# Biaxial strain in the (0001) plane needed for a chosen in-plane stress in ZrNb4C2N3 (R3m)

We look for the biaxial strain in the (0001) plane at which ZrNb4C2N3 (R3m) has an in-plane stress of -8.21 GPa, within 0.80 GPa. The runs use PBEsol in VASP. The available settings are -1.6, -0.8, +0.8 and +1.6 %. No other settings can be run.

We start at -0.8 %. The result is -3.97 GPa.

The current value is too high, and more stretching needs more tensile stress. We therefore try -1.6 % and get -8.11 GPa.

The result meets the tolerance. We stop here.